Looking through crystals of two elements for the right Debye temperature

We have 11 crystals of two elements and want one whose Debye temperature is 411 K, give or take 30 K. The Debye temperature is calculated with VASP at the PBEsol level, one crystal at a time. Before we begin, it helps to look at the volume per atom of each candidate, known from earlier calculations.

| candidate | volume per atom (Å³) |
|---|---|
| TaPd (R-3m) | 16.02 |
| B6Sb (R-3m) | 10.24 |
| LaPd5 (P6/mmm) | 17.91 |
| Si3Pb (P-4m2) | 24.14 |
| BaPd (Cmcm) | 28.87 |
| SiC (P6_3mc) | 10.35 |
| TaRu3 (Cu3Au type) | 14.32 |
| Ga2Ru (Fddd) | 13.86 |
| RbH (rock salt) | 26.03 |
| Al5Cu (C2/m) | 15.25 |
| Cd3Au (Cu3Au type) | 19.18 |

We can use earlier results for crystals of two elements here: those with a larger volume per atom mostly have a lower Debye temperature, so this guides the choice.

Our first calculation is for RbH, and it gives 202 K. The result is below the target, so the next candidate should have a smaller volume per atom. We choose Si3Pb, with 24.14 Å³, and get 313 K. That is too low, so we pick a crystal with a smaller volume per atom: Cd3Au, whose volume per atom is 19.18 Å³. It gives 134 K. The result for Cd3Au has moved away from the target, against the rule of thumb, so volume per atom is not all that counts. We carry on with the search. Since the value is too low, we look for a smaller volume per atom. Ga2Ru has 13.86 Å³, and its result is 443 K. The last two results define a straight line that reaches the target at a volume per atom of about 14.41 Å³. TaRu3, with 14.32 Å³, is the closest of the remaining crystals, and it gives 437 K. The result is near enough to 411 K, and this crystal is the one we wanted.